The band gap of BaTiO3 (Amm2) as a function of shear strain between [100] and [001]

We ask at which shear strain between [100] and [001] the band gap of BaTiO3 (Amm2) reaches 3.83 eV, within 0.01 eV. HSE06 calculations in the unnamed plane-wave code answer this. Structural relaxation was done separately, with r2SCAN. Calculations are available only at 0, +1.12, +2.25 and +3.38 %.

A first run at 0 % yields 3.74 eV.

The search began at an end of the available settings. That result falls short of the target. The next candidate is +1.12 %, on the only side left. It yields 3.83 eV.

The tolerance is met, and the search ends here.